# Finding the biaxial strain in the (0001) plane that gives GaAlSb2 (R3m) a target strain normal to the plane

At which biaxial strain in the (0001) plane does the strain normal to the plane of GaAlSb2 (R3m) come to 1.35 %, within 0.10 %? Calculations with PBEsol in VASP 6.6.1 answer the question. The data set contains runs at -2.4, -1.2, +1.2 and +2.4 % only.

The search begins at +1.2 %, which gives -0.63 %. The value so far is too low. Since a crystal that is stretched in a plane usually gets thinner across it, the search moves to -2.4 %, which gives 1.32 %. With 1.32 % at -2.4 %, the result lies within the tolerance, and the search ends after two runs.